Which share of B replaced by C brings Nb3B2 (P4/mbm) to the set Poisson's ratio

Target: a Poisson's ratio of 0.2353 for Nb3B2 (P4/mbm), within 0.0030, to be reached by adjusting the share of B replaced by C. Runs use PET-OMAD-S in UPET. Calculations are available at 25, 50, 75 and 100 % and at no other settings.

Starting at 100 %: 0.2883. The first run used an extreme setting and gave a value that is too high, so only settings on one side remain. Next is 75 %, which gives 0.2651. Following a straight line through the last two runs, about 43 % should hit the target. At 50 %, the nearest setting available, the result is 0.2363. This is within the tolerance, so the search ends.